We determine the biaxial strain in the (001) plane at which the in-plane stress of PtO2 (Pnnm) reaches 8.8 GPa to within 1.0 GPa, using r2SCAN calculations in VASP 6.6.1. The settings considered here are limited to -2.4, -1.2, +1.2 and +2.4 %.

A first run is performed at +1.2 % and gives 4.6 GPa.

The result to date is too low. It is established that more stretching needs more tensile stress, so the search continues with +2.4 %, for which a value of 8.7 GPa is obtained. The result agrees with 8.8 GPa to within the tolerance, so the search ends here, after two runs in total.